### Finding the biaxial strain in the (100) plane at which PtRhMo2 (Pmm2) reaches a set density of states near the Fermi level

This search varies the biaxial strain in the (100) plane for PtRhMo2 (Pmm2). The target density of states near the Fermi level is 0.895 states/eV per atom, within 0.006 states/eV per atom. Each run is a calculation with PBEsol in FLEUR MaX-R8.1. The choice of setting is limited to -1.6, -0.8, 0, +0.8 and +1.6 %.

At 0 %, the first run gives 0.854 states/eV per atom. Below the target. One point gives no direction. Second run at +0.8 %: 0.884 states/eV per atom. Right direction, too short a step. Next run further on, at +1.6 %: 0.912 states/eV per atom. The search ends without a match. The target 0.895 states/eV per atom lies between the results for +0.8 % and +1.6 %. These are neighbouring settings. Both results miss the tolerance. Setting +0.8 % comes closest, at 0.884 states/eV per atom. Linear interpolation gives about +1.11 %.